Among 13 crystals of two elements, one with a maximum zone-centre phonon frequency without LO shift of 289.2 cm⁻¹ ± 20.0 cm⁻¹ is to be found. PBE+D3(BJ) calculations in VASP are made for one candidate at a time.

The mean nearest-neighbour distance of each candidate, known from earlier calculations, is listed in the table below.

```
candidate          mean nearest-neighbour distance (Å)
Sc2Se3 (R-3m)                                    2.641
NbTe2 (P6_3/mmc)                                 2.784
PdP2 (I4/mmm)                                    2.482
SnS2 (P6_3mc)                                    2.582
ZnS (rock salt)                                  2.518
CuSn2 (I4/mmm)                                   2.854
PtAs2 (I4/mmm)                                   2.709
GaTe (P6_3/mmc)                                  2.560
InN (zinc blende)                                2.172
BN (wurtzite)                                    1.559
NiBr2 (R-3m)                                     2.528
BeBr2 (Ibam)                                     2.189
MgCl2 (Cmcm)                                     2.415
```

Earlier results for crystals of two elements show that those with a larger mean nearest-neighbour distance mostly have a lower maximum zone-centre phonon frequency without LO shift. This was used to guide the choice of candidates.

1. The search is started with BeBr2. Its maximum zone-centre phonon frequency without LO shift is found to be 590.3 cm⁻¹.
2. The value lies above the target, and a candidate with a larger mean nearest-neighbour distance is taken: GaTe (2.560 Å), which gives 282.3 cm⁻¹.

This crystal is therefore the one that was sought, and the search ends after two runs.